In this example we ask at which pressure the band gap of SbSeS (C2/m) reaches 0.43 eV, within 0.01 eV. We answer the question with calculations using revPBE+D3(BJ) in CP2K. In the present case, a calculation can be run at 0, 0.5, 1 and 1.5 GPa only.

To begin with, we try 0 GPa, and the result is 0.55 eV. Since the first run sat at the edge of the available settings and its value was too high, the remaining settings all lie on one side. Of these, 0.5 GPa is tried next and gives 0.51 eV.

If we draw a straight line through the last two runs, it meets the target at roughly 1.50 GPa. We therefore take the nearest available setting, 1.5 GPa, and obtain 0.43 eV. The result meets the target of 0.43 eV within the tolerance, and no further runs are needed.